We look for the shear strain between [001] and [110] that brings the mean nearest-neighbour distance of AlAs (zinc blende) to 2.451 Å, with a tolerance of 0.001 Å. Each run uses MACE-MPA-0+D3(BJ) in MACE 0.3.16. You can run the calculation only at 0, +1.2, +2.4 and +3.6 %.

A first calculation at 0 % gives 2.454 Å. The first value is too high, and the setting behind it already lies at the edge of the range. The remaining candidates all lie on one side, and +2.4 % comes next. It yields 2.447 Å.

A straight line through the two latest points meets the target at roughly +1.0 %. At +1.2 %, the nearest setting, the result is 2.451 Å. This lies within the tolerance, so the search stops.